Which of the crystals that contain phosphorus has the wanted effective electron mass?

Among 12 crystals that contain phosphorus, I look for one with an effective electron mass of 0.499 mₑ, allowing 0.020 mₑ either way. Each candidate is calculated separately with PBEsol in Quantum ESPRESSO.

The following table lists the band gap for every candidate, as known from earlier calculations.

| candidate | structure | band gap (eV) |
|---|---|---|
| BaLi2MgP2O8 | P-3 | 5.897 |
| Ga6P5N | P31m | 0.637 |
| AlGa6As4P3 | R3m | 0.928 |
| AlIn4AsP4 | Imm2 | 0.700 |
| AlIn4AsP4 | R3m | 0.481 |
| Mg3Zn3P4 | P-43m | 0.772 |
| GaPO4 | P3_121 | 4.573 |
| CsPH2O4 | P2_1/m | 5.332 |
| Ga2BP3 | Imm2 | 0.664 |
| Mg6As3P | R-3m | 0.598 |
| Al2BAs2P | I-4m2 | 0.641 |
| Al3In2As2P3 | R3m | 1.287 |

Earlier results for crystals that contain phosphorus show that those with a larger band gap mostly have a larger effective electron mass. I use this to guide my choice.

The first candidate is Mg6As3P. Its effective electron mass comes out as 0.098 mₑ. The value falls short of the target, so I move to CsPH2O4, whose band gap of 5.332 eV is larger. The calculation gives 0.472 mₑ. A straight line through the last two results puts the target at a band gap of about 5.674 eV. Of the crystals left, BaLi2MgP2O8 comes nearest, with 5.897 eV, and it gives 0.485 mₑ. With this crystal I have found the one with 0.499 mₑ, after three runs in all.